We want to find which of 13 crystals of three elements has a density of 6.349 g/cm³, within 0.300 g/cm³. We calculate the density for one candidate at a time with PBE in SIESTA. Each candidate comes with a known mean atomic mass, listed in the table below.

| candidate | structure | mean atomic mass (u) |
|---|---|---|
| TaW4Mo3 | Pm | 150.5 |
| Sr2Co2O5 | P4/mmm | 41.5 |
| NiIrGe2 | Pmn2_1 | 99.0 |
| TaNbN2 | Pmm2 | 75.5 |
| InAlN2 | R-3m | 42.5 |
| TiNbRu2 | P4/mmm | 85.7 |
| Ga4Bi3P | P-43m | 117.1 |
| GeSnS2 | R-3m | 63.9 |
| NiIrSi | half-Heusler | 93.0 |
| LaAg3Si2 | P6/mmm | 86.4 |
| Ta3SbO10 | P4mm | 58.9 |
| MgScAg2 | P4/mmm | 71.3 |
| Co9Ni2Pt | P4/mmm | 70.2 |

Earlier results for crystals of three elements show that those with a higher mean atomic mass mostly have a higher density. I use this to guide the choice.

The first candidate is Sr2Co2O5, and its density is 5.448 g/cm³. Because the result is too low, we move to a higher mean atomic mass and choose InAlN2 (42.5 u). Its result is 6.484 g/cm³. This matches 6.349 g/cm³ within the tolerance, so the search ends here after two runs.